The aim is to find, among 11 crystals of space group C2, a crystal whose formation energy is -2.4214 eV/atom to within 0.0300 eV/atom. Each candidate is calculated in turn with r2SCAN using VASP. Here are the values of mean nearest-neighbour distance for the candidates, all from earlier calculations:

```
candidate    mean nearest-neighbour distance (Å)
CaMgHN                                      2.18
HfTi3Si4Ge4                                 2.57
TaVP2                                       2.42
CdSi2SnO7                                   1.72
Si3Ge5Pb2                                   2.47
Mg3Zn3Ga4N8                                 1.98
Ta2NbAl2W3                                  2.60
Ti2WSi2Ge4                                  2.59
AlIn3As2P2                                  2.47
AlGa3Cd2S8                                  2.31
AlIn3As2N2                                  2.16
```

Earlier results for crystals of space group C2 show that those with a larger mean nearest-neighbour distance mostly have a higher formation energy, which helps guide the choice of the next candidate. For the first candidate, Ti2WSi2Ge4, the calculated formation energy is -0.2848 eV/atom. The result is too high, so a crystal whose mean nearest-neighbour distance is smaller comes next. That is CdSi2SnO7 (1.72 Å), which gives -2.4353 eV/atom. This is the one we were after, which ends the search after two runs.